At which biaxial strain in the (0001) plane does Si3Ge5 (P3m1) have a volume per atom of 21.97 Å³, to within 0.05 Å³? We address this with Tersoff calculations in LAMMPS 22 Jul 2025. Calculations could be carried out at 0, +1, +2 and +3 % and at no other settings.

The starting point is 0 %. It gives 21.60 Å³. The value obtained so far is too low. Since stretching a crystal usually gives it more volume, the search moves to +2 %. This run gives 22.29 Å³. Fitting a straight line to the last two runs points to about +1.1 %. We take +1 % as the nearest option. The result is 21.94 Å³. The tolerance is met, and the search stops after three runs.

For reference, every run from this screening is given below. The rows follow the order of execution.

| strain (%) | volume per atom (Å³) |
|---|---|
| 0 | 21.60 |
| 2 | 22.29 |
| 1 | 21.94 |